Task: set the thickness of a film with (11-20) faces so that the band gap of MgCd3Te4 (R3m) is 2.187 eV, within 0.030 eV. Method: PBEsol. Program: VASP 6.6.1. The available settings are 4.6, 6.9, 9.2 and 11.5 Å. No other setting can be run.

The search starts at 9.2 Å. The result is 1.662 eV.

This is too low. The direction is not yet known, so a second run is made at 11.5 Å. It gives 1.530 eV.

Wrong direction. Next run on the other side, at 6.9 Å: 1.706 eV.

The last step went the right way, but not far enough. The next run is at 4.6 Å. It gives 2.179 eV.

The setting 4.6 Å gives 2.179 eV, which meets the target. The search used four runs.